Biaxial strain in the (001) plane required for a given band gap of Ga4As2PN (I-4)

The target is a band gap of 0.41 eV for Ga4As2PN (I-4), to within 0.01 eV. The setting varied is biaxial strain in the (001) plane, and each run uses PBE in GPAW. Structural relaxation preceded these calculations and was done with PBEsol. The data cover the settings -1, 0, +1 and +2 % and no others.

The first run, at 0 %, gives 0.52 eV.
Too high, and with only one point the trend is unknown. A run at +1 % gives 0.41 eV.
With that, the result lies within the tolerance, and the search stops after two runs.